### K2HgO2 (I4/mmm): finding the right strain along [110] under uniaxial stress for a target transverse strain

Looking for the strain along [110] under uniaxial stress that puts the transverse strain of K2HgO2 (I4/mmm) at 0.07 % to within 0.02 %, using PBE+SOC calculations in SIESTA. The available settings are limited to -1, -0.5, +0.5 and +1 %, and the answer must be sought among these.

The first run, at -1 %, gives 0.16 %. -0.5 % is the next setting to try, since the current value is too high and a crystal that is stretched in one direction usually shrinks across it. It comes out at 0.08 %. Close enough to 0.07 %, so we're done.